**A search among crystals that contain hafnium for a given band gap**

Among 8 crystals that contain hafnium, we look for a band gap of 4.65 eV, within 0.20 eV, and run r2SCAN in GPAW 26.7.0 on one candidate at a time. The table lists the mean atomic mass of each candidate, which is already known.

```
candidate,structure,mean atomic mass (u)
SrHf2SnO6,P4/mmm,65.9
HfNbN2,C2,74.9
HfSiO4,I4_1/amd,45.1
HfTa2N3,P2/m,97.1
Hf2ZnC,P6_3/mmc,108.6
ZrHfAl4O10,Amm2,33.6
Zr2HfSiO8,C2/m,43.1
HfTi3Si4,P2_1/m,54.3
```

The choice follows a trend in earlier results for crystals that contain hafnium: a higher mean atomic mass usually comes with a smaller band gap.

1. We begin with HfNbN2, which gives 0.00 eV.
2. Too low. The next candidate, ZrHfAl4O10, has a lower mean atomic mass (33.6 u) and yields 5.40 eV.
3. A linear estimate from the last two results suggests a mean atomic mass of about 39.3 u. Among those left, Zr2HfSiO8 is closest with 43.1 u. Its result is 3.08 eV.

After three runs, the search ends without a match. The results so far and the search rule place the mean atomic mass of the wanted crystal between 33.6 u and 43.1 u, yet none of the untried candidates falls in that range. The closest result belongs to ZrHfAl4O10, at 5.40 eV.